Going through crystals that contain tungsten to hit a chosen density of states near the Fermi level

We're looking among 11 crystals that contain tungsten for one with a density of states near the Fermi level of 0.572 states/eV per atom, to within 0.020 states/eV per atom. We work through them one by one, using PBE in Quantum ESPRESSO. The geometries come from an earlier relaxation with PBEsol.

We already have the mean atomic mass for every candidate, listed below.

| candidate | structure | mean atomic mass (u) |
|---|---|---|
| NiW2 | I4/mmm | 142.1 |
| ReW2 | Fmmm | 184.6 |
| PtIrWMo | Pmm2 | 166.8 |
| CoW2B2 | Immm | 89.6 |
| WSiGe | P4/nmm | 94.9 |
| TaWSi2Ge2 | P4/mmm | 94.4 |
| ReWO6 | P4/mmm | 58.3 |
| NiW3 | Cu3Au type | 152.6 |
| WMo3 | R-3m | 117.9 |
| W2N | I4_1/amd | 127.2 |
| ZrWN2 | P-6m2 | 75.8 |

In crystals that contain tungsten, the trend from earlier results is that the density of states near the Fermi level is mostly higher where the mean atomic mass is higher. We'll let that guide the choice.

We begin with WSiGe and get a density of states near the Fermi level of 0.166 states/eV per atom.

This is too low. A crystal with a higher mean atomic mass is next. This is NiW2, with a mean atomic mass of 142.1 u. It gives 1.336 states/eV per atom.

The linear estimate from the last two results says mean atomic mass should be about 111.3 u. We take WMo3, with 117.9 u, the closest left, and get 0.571 states/eV per atom.

So the search stops here: this crystal is the one, found after three runs.